### Finding the biaxial strain in the (110) plane that gives ZrO2 (P4_2/nmc) a target volume per atom

This search looks for the biaxial strain in the (110) plane that brings the volume per atom of ZrO2 (P4_2/nmc) to 11.1 Å³ within 0.1 Å³, using CP2K 2026.2 with PBE. You can choose from -3, -1.5, 0, +1.5 and +3 %. Other settings cannot be run.

To begin, we calculate at 0 %. The result is 11.6 Å³.

We know that stretching a crystal usually gives it more volume. With the current value too high, the workflow steps to -3 % and obtains 11.1 Å³. Since the value is within the tolerance, the workflow stops at this point.